The question is which of 14 crystals that contain tantalum has a formation energy of -3.349 eV/atom, within 0.100 eV/atom. I answer it by calculating the candidates one after another with r2SCAN in VASP. Here are the known values of the mean nearest-neighbour distance for the candidates, taken from earlier calculations.

| candidate | structure | mean nearest-neighbour distance (Å) |
|---|---|---|
| ZrTaSi2 | Pmc2_1 | 2.535 |
| Ta3AlC2 | P6_3/mmc | 2.303 |
| Ta2Al3 | I4/mmm | 2.822 |
| Ta2NbP3 | P-3m1 | 2.517 |
| HfTaNbN3 | Amm2 | 2.239 |
| HfTi2TaSi8 | Pm | 2.511 |
| TiTaZnPt | P4mm | 2.752 |
| ScTaO4 | Cmc2_1 | 1.957 |
| LuMg2TaO6 | P4/mmm | 2.112 |
| TaW2MoN4 | P-3m1 | 2.187 |
| Ta4PtSnC4 | P3m1 | 2.145 |
| TaNbMo6 | P4/mmm | 2.759 |
| TaNb2MoAs8 | Pm | 2.600 |
| TaNb2WP4 | Amm2 | 2.496 |

Among crystals that contain tantalum, earlier results show that a larger mean nearest-neighbour distance mostly goes with a higher formation energy. I let this guide which candidate to try.

I started with Ta2Al3. Its formation energy comes out as -0.165 eV/atom. Above target, so the next candidate is ScTaO4, with a smaller mean nearest-neighbour distance of 1.957 Å. It gives -3.364 eV/atom. This is the crystal I was looking for, so the search ends after two runs.